**MoSi2C3 (Imm2): the thickness of a film with (010) faces that gives a chosen density of states near the Fermi level**

Goal: the thickness of a film with (010) faces at which the density of states near the Fermi level of MoSi2C3 (Imm2) reaches 0.400 states/eV per atom, within 0.008 states/eV per atom. Calculations use PBE in VASP. Before these calculations, the geometries were relaxed with PBEsol. The choice is limited to 4.8, 9.6, 14.4 and 19.2 Å. Runs at other settings are not possible.

At 14.4 Å, the first calculation gives 0.383 states/eV per atom.
The value lies below the target. A second run at 4.8 Å should show the direction. It gives 0.153 states/eV per atom.
The value moved away from the target. 19.2 Å, on the other side, gives 0.403 states/eV per atom.
The value is within the tolerance. The target was 0.400 states/eV per atom. Runs made: three runs.